Using the unnamed code with r2SCAN, a series of runs for ZrTe (NiAs type) was made to locate the share of Te replaced by Se that gives a volume per atom of 22.237 Å³ to within 0.200 Å³. Only the settings 0, 33.3, 50, 83.3 and 100 % were accessible in the calculations.

At 83.3 %, the initial value is 20.692 Å³.

With the result too low and no direction yet known, a second calculation at 100 % gives 19.976 Å³.

Next, 50 % is chosen as the available setting nearest to 47 %, where a straight line through the last two results meets the target. It gives 22.135 Å³.

Since this is within the tolerance, no further runs are needed, and the search is complete after three runs.

Below, the complete set of runs described in this section is given in the sequence in which they were made.

| share replaced (%) | volume per atom (Å³) |
|---|---|
| 83.3 | 20.692 |
| 100 | 19.976 |
| 50 | 22.135 |